Among 11 crystals that contain oxygen, we look for one with a minimum direct gap of 0.659 eV, within 0.100 eV, calculating each candidate separately with LDA in CP2K. Below, the mean nearest-neighbour distance of each candidate is given as found in earlier calculations.

\begin{tabular}{lrr}
\hline
candidate & structure & mean nearest-neighbour distance (Å) \\
\hline
GeO & P4/nmm & 2.04 \\
ZrSO & P4/nmm & 2.34 \\
TiO2 & P2\_1/c & 1.90 \\
SiO2 & C2 & 1.61 \\
AlInO3 & R3m & 1.98 \\
GaInCu2O4 & R-3m & 1.89 \\
CaCdC2O6 & R-3 & 1.49 \\
Mg2ZnO3 & I4/mmm & 2.10 \\
Zr3TiSe2O6 & Pm & 2.09 \\
ScAlCu2O4 & P2/m & 1.86 \\
PbSb2O6 & P-31m & 2.07 \\
\hline
\end{tabular}

Among crystals that contain oxygen, a larger mean nearest-neighbour distance mostly goes with a smaller minimum direct gap, according to earlier results. The search uses this to choose the next candidate. First in line is ScAlCu2O4, with a calculated value of 2.036 eV. To bring the value down, the search moves to a larger mean nearest-neighbour distance. With 2.04 Å, GeO is chosen, and it gives 1.653 eV. Too high. A larger mean nearest-neighbour distance should help, so Mg2ZnO3 (2.10 Å) comes next and yields 3.439 eV. Against expectation, Mg2ZnO3 gives a value further from the target, so the mean nearest-neighbour distance is only part of the picture. The search continues. To bring the value down, the search moves to a larger mean nearest-neighbour distance. With 2.34 Å, ZrSO is chosen, and it gives 0.605 eV. The result is close enough to 0.659 eV, so this crystal is the one the search was looking for.